## A search of crystals of space group I-4m2 for a given band gap

Out of 9 crystals of space group I-4m2, I looked for one with a band gap of 0.438 eV, within 0.050 eV. Each candidate was calculated in turn using PBE+D3(BJ) in Quantum ESPRESSO. All structures had first been relaxed with PBEsol, and these relaxed structures were then used for the calculations. The following table lists the known mean atomic mass of each candidate.

```json
[
  {"candidate": "Al3BiAs2", "mean atomic mass (u)": 73},
  {"candidate": "MgZn2O3", "mean atomic mass (u)": 34},
  {"candidate": "MgCd2Se3", "mean atomic mass (u)": 81},
  {"candidate": "Cd2HgS3", "mean atomic mass (u)": 87},
  {"candidate": "AlGa2Sb3", "mean atomic mass (u)": 89},
  {"candidate": "Al2InSb2As", "mean atomic mass (u)": 81},
  {"candidate": "Cd2HgTe3", "mean atomic mass (u)": 135},
  {"candidate": "BaSrAg4O4", "mean atomic mass (u)": 72},
  {"candidate": "Cd2HgSe3", "mean atomic mass (u)": 110}
]
```

In earlier results for crystals of space group I-4m2, the mean atomic mass and the band gap mostly move in opposite directions, with a higher mean atomic mass going with a smaller band gap, and this guided the choice. The search started with Cd2HgTe3, giving a band gap of 0.199 eV. The value is below the target, so the next candidate has a lower mean atomic mass. This is Cd2HgSe3 (110 u), which gives 0.000 eV. This is further from the target than before, despite the mean atomic mass of Cd2HgSe3, so the mean atomic mass alone cannot guide the search. I carried on nonetheless. Since the result is too low, I moved to AlGa2Sb3, whose mean atomic mass is lower at 89 u, and this gives 0.408 eV. This is within the tolerance, so this crystal is the one that was being looked for.